**Solution: a crystal among crystals that contain antimony with a set minimum direct gap**

Among 11 crystals that contain antimony, we look for one with a minimum direct gap within 0.06 eV of 1.04 eV. Calculations with PBE+D3(BJ) in VASP 6.6.1 are run for one candidate at a time. We begin from earlier calculations, which give the following mean nearest-neighbour distance for the candidates.

| candidate | structure | mean nearest-neighbour distance (Å) |
|---|---|---|
| Sb2Te2Se | R-3m | 2.99 |
| CuSbCl2F2 | Pmn2_1 | 2.17 |
| ScSbTe3 | R3m | 2.92 |
| Nb2PbSb2O9 | I4/mmm | 2.09 |
| SbSCl | Pnma | 2.61 |
| NaSbP2Se6 | C2 | 2.35 |
| CaSbSe3 | R-3 | 2.60 |
| TaSbC2 | R3m | 2.10 |
| Sb2S3 | R-3m | 2.70 |
| Bi3SbTe3S3 | Pm | 2.89 |
| GeSb2O5 | Imm2 | 1.93 |

Earlier results for crystals that contain antimony show that those with a larger mean nearest-neighbour distance mostly have a smaller minimum direct gap. This guides the choice. We begin with ScSbTe3. Its minimum direct gap comes out as 0.61 eV. This is too low, so the next candidate should have a smaller mean nearest-neighbour distance: Sb2S3, with 2.70 Å. It gives 0.21 eV. With Sb2S3, the value moved away from the target instead of towards it. This shows that the mean nearest-neighbour distance does not settle the matter alone, and the search continues. Since the value is too low, we choose CuSbCl2F2, whose mean nearest-neighbour distance is smaller, at 2.17 Å. Its result is 1.03 eV. This is the crystal we were looking for, so the search ends here.